We want to find, among 9 crystals of space group P2_1, a crystal whose minimum direct gap is 1.1 eV, allowing 0.1 eV. The minimum direct gap is calculated for one candidate after another with PBEsol in VASP. We already know the mean atomic mass of all candidates, as follows.

| candidate | mean atomic mass (u) |
|---|---|
| MgZnSi2N4 | 25.24 |
| Zn2SiGeN4 | 35.94 |
| SnO2 | 50.24 |
| Pt2PN3 | 77.19 |
| Na2PHO4 | 17.74 |
| WMoS6 | 59.02 |
| Cs2HgBr4 | 112.29 |
| Na5InSe2S2 | 45.18 |
| Ge5Sn | 80.31 |

For crystals of space group P2_1, earlier results suggest that where the mean atomic mass is higher, the minimum direct gap is mostly smaller. That points us toward the next candidate.

The first candidate is SnO2, and its minimum direct gap comes out as 2.1 eV.

That is too high, so we turn to a crystal with a higher mean atomic mass: Pt2PN3, whose mean atomic mass is 77.19 u. It gives 0.6 eV.

Treating the last two results as lying on a straight line, we expect the target near a mean atomic mass of 68.21 u. We take WMoS6, whose mean atomic mass of 59.02 u is closest, and get 1.1 eV.

So this is the crystal in question, and no further candidates need to be checked.